# A search through crystals of space group P4mm for a wanted value of shear modulus

Which of 12 crystals of space group P4mm has a shear modulus of 21.85 GPa, within 3.00 GPa? The shear modulus is calculated with PET-OMat-S in UPET, one candidate at a time. From earlier calculations we already know the mean nearest-neighbour distance of every candidate. These values are collected in the following table.

```
candidate    mean nearest-neighbour distance (Å)
TaNbV2CN3                                  2.139
Al3CoPtRh                                  2.557
WMoP2O10                                   1.635
TiCoAg2                                    2.640
MnFe3Co2Pd2                                2.542
TiAlCoIr                                   2.575
Ti4CoNiCu2                                 2.543
MnCo2Pt                                    2.521
Nb2CrWN2                                   2.131
TaAlCoCu                                   2.530
FeCoNi2Si8                                 2.312
Ba2Pd4Sb3P                                 2.807
```

For crystals of space group P4mm, earlier results suggest that the shear modulus tends to be lower when the mean nearest-neighbour distance is larger. We let this guide the search. For the first candidate, MnCo2Pt, we obtain a shear modulus of 77.43 GPa. The result is above the target. The next candidate should have a larger mean nearest-neighbour distance, so we take Ba2Pd4Sb3P (2.807 Å) and obtain 21.67 GPa. We have found the crystal we were looking for, which ends the search.